The question addressed is which of 11 crystals that contain tungsten has a minimum direct gap of 1.012 eV, within 0.030 eV. The minimum direct gap is calculated one candidate at a time with LDA in VASP. All calculations were performed on structures previously relaxed with rev-vdW-DF2. For all candidates, the mean atomic mass is known in advance. The values are given in the following table.

```json
[
  {"candidate": "WMo3Se8", "structure": "Pmm2", "mean atomic mass (u)": 92},
  {"candidate": "W3MoS8", "structure": "P-6m2", "mean atomic mass (u)": 75},
  {"candidate": "WMoTe4", "structure": "C2/m", "mean atomic mass (u)": 132},
  {"candidate": "W2Te3Se", "structure": "P-6m2", "mean atomic mass (u)": 138},
  {"candidate": "W3MoTe8", "structure": "P-6m2", "mean atomic mass (u)": 139},
  {"candidate": "WMoTe4", "structure": "Cm", "mean atomic mass (u)": 132},
  {"candidate": "WMo3Te8", "structure": "Pmm2", "mean atomic mass (u)": 124},
  {"candidate": "W3MoTeSe7", "structure": "P3m1", "mean atomic mass (u)": 111},
  {"candidate": "WS2", "structure": "R3m", "mean atomic mass (u)": 83},
  {"candidate": "W3MoSe8", "structure": "P-6m2", "mean atomic mass (u)": 107},
  {"candidate": "WMo3Te6Se2", "structure": "P3m1", "mean atomic mass (u)": 116}
]
```

Among crystals that contain tungsten, a higher mean atomic mass has mostly been found together with a smaller minimum direct gap in earlier results. The choice of the next candidate is guided by this.

A first calculation was made for WMo3Te8, giving 0.822 eV.

To bring the result up, a candidate with a lower mean atomic mass is needed. The next calculation is for W3MoTeSe7, with a mean atomic mass of 111 u, and gives 1.006 eV.

This crystal is therefore taken to be the one sought, and the search is concluded after two runs.